Calculations with MACE-MPA-0 in MACE serve to determine the biaxial strain in the (001) plane at which ZrO2 (P2_1/c) reaches a mean nearest-neighbour distance of 2.097 Å, within 0.002 Å. The accessible settings are limited to -1.5, -0.75, 0, +0.75 and +1.5 %, and no intermediate values can be run.

The first run, at 0 %, gives 2.110 Å. It is known that stretching a crystal usually moves its atoms apart. With the current value too high, the search moves to -1.5 %, and the run returns 2.086 Å. The last two runs, joined by a straight line, put the target near -0.81 %. -0.75 % is the closest available setting and gives 2.098 Å. This meets the target of 2.097 Å within the tolerance, and no further runs are needed after three runs.

For reference, the complete set of runs is collected here in the order they were made.

```
strain (%)  mean nearest-neighbour distance (Å)
0                                         2.110
-1.5                                      2.086
-0.75                                     2.098
```